Using rigid-ion Morse in LAMMPS 22 Jul 2025, we look for the pressure at which GeO2 (rutile) reaches a lattice parameter c of 2.8652 Å, allowing a deviation of 0.0007 Å. The calculations can only be run at the following settings: 0, 1.5, 3 and 6 GPa.

The search begins at 3 GPa, where the value is 2.8724 Å.

Our current result is too high. We know from physics that pressure usually shortens the lattice parameters. This points to 6 GPa as the next setting, and the calculation gives 2.8651 Å.

This is within the tolerance of the target, so the search ends here.

An interpolation between the runs suggests that the value would be exactly 2.8652 Å at about 5.96 GPa.